## Selecting crystals of space group P4/nmm that contain fluorine by their band gap: a worked example

We search 9 crystals of space group P4/nmm that contain fluorine for one with a band gap of 4.206 eV, within 0.100 eV. One candidate at a time is calculated with PBE+D3(BJ) in Quantum ESPRESSO.

Each candidate's mean nearest-neighbour distance is known from earlier calculations. The values are:

| candidate | mean nearest-neighbour distance (Å) |
|---|---|
| CaGeF4 | 2.137 |
| CaSnF4 | 2.238 |
| SrBiS2F | 2.564 |
| CaCdF4 | 2.224 |
| CaPbF4 | 2.291 |
| BaSnF4 | 2.347 |
| CaBiS2F | 2.510 |
| SrCaF4 | 2.276 |
| BaBiS2F | 2.635 |

Among crystals of space group P4/nmm that contain fluorine, a larger mean nearest-neighbour distance mostly goes with a smaller band gap, as earlier results show. We use this to choose among the candidates.

The first calculation is for BaBiS2F and gives 0.881 eV. Too low. Following the rule of thumb, we pick CaPbF4, with a smaller mean nearest-neighbour distance of 2.291 Å. The result is 4.213 eV. No further crystals need to be checked, because this result is within the tolerance. This crystal is the one that was looked for.